For Ti (hcp), the question is which biaxial strain in the (0001) plane gives a product of resistivity and mean free path of 11.796 ×10⁻¹⁶ Ω m², with a tolerance of 0.020 ×10⁻¹⁶ Ω m². The runs use PBE in VASP. Calculations are available only at -2.4, -1.6, -0.8 and 0 %.

The first run, at 0 %, gives 11.698 ×10⁻¹⁶ Ω m².

At the first setting, which lies at the edge of the range, the value was too low. The search continues on the only side left, with -0.8 %, and the result is 11.791 ×10⁻¹⁶ Ω m². The target is reached within the tolerance, and the search finishes here.